Target lattice parameter a for AlIr (CsCl type): search over pressure

The aim is to find the pressure at which the lattice parameter a of AlIr (CsCl type) reaches 2.9552 Å, within 0.0030 Å. This is determined by calculations with r2SCAN in GPAW 26.7.0. Runs can be performed at 0, 4, 8, 12 and 16 GPa, and at no other setting.

A first calculation at 0 GPa gives 2.9984 Å. It is known that pressure usually shortens the lattice parameters. As the value was too high, the search moved to 8 GPa, and the result was 2.9686 Å.

From a straight line through the two latest runs, the target lies at about 11.6 GPa. The nearest setting available is 12 GPa. It gives 2.9551 Å. This meets the target within the tolerance. In total, three runs were needed.